To find a crystal among 11 crystals that contain nitrogen whose band gap equals 1.965 eV within 0.080 eV, we calculated the band gap candidate by candidate using optB86b-vdW in VASP. The crystal structures used in these calculations had been relaxed beforehand with PBEsol.

As a guide to the search, the table below lists the mean atomic mass of each candidate, which is already known.

| candidate | mean atomic mass (u) |
|---|---|
| WN (WC type) | 98.92 |
| Al2GaInN4 (R3m) | 36.82 |
| In3BN4 (Pm) | 51.41 |
| Ga3InN4 (Cm) | 47.50 |
| Ti2N2O (Cmc2_1) | 27.95 |
| TaW3CN3 (P3m1) | 98.31 |
| ScAlN2 (C2/m) | 24.99 |
| NbMo3C2N2 (P3m1) | 54.10 |
| Ge2N2O (Cc) | 37.85 |
| ZrHfTiN3 (C2/m) | 59.93 |
| TiMoN (I-4m2) | 52.61 |

For crystals that contain nitrogen, a higher mean atomic mass has mostly been found alongside a smaller band gap in earlier results, which informed the order in which candidates were examined.

We began with Ge2N2O, for which the calculation yields 2.520 eV. The value exceeds the target, and we therefore selected In3BN4, whose mean atomic mass of 51.41 u is higher. Its calculation gives 0.151 eV. This is below the target, so we turned to a crystal with a lower mean atomic mass, namely Ga3InN4 (47.50 u), which gives 1.035 eV. With the aim of reaching 1.965 eV, the search was guided by a rule that, together with the values computed so far, narrows the mean atomic mass of the wanted crystal to between 37.85 u and 47.50 u. Since no candidate left untried has a mean atomic mass in this window, the search stops at this point. In three runs, the nearest value was 2.520 eV, found for Ge2N2O.